## Finding the biaxial strain in the (001) plane that gives GaPSe4 (I-4) a target effective hole mass

This workflow looks for the biaxial strain in the (001) plane that brings the effective hole mass of GaPSe4 (I-4) to 0.71 mₑ, with a tolerance of 0.01 mₑ. The calculations use PBE in Quantum ESPRESSO 7.5. No run can be made at settings other than -3.6, -2.4, -1.2 and 0 %.

Starting at 0 %, the calculation returns 0.75 mₑ.

The first run used the setting at one end of the available range, and its result was too high. Only settings on one side of it remain, so the next run uses -1.2 %, which gives 0.71 mₑ. The search is complete after two runs, because this value is within the tolerance.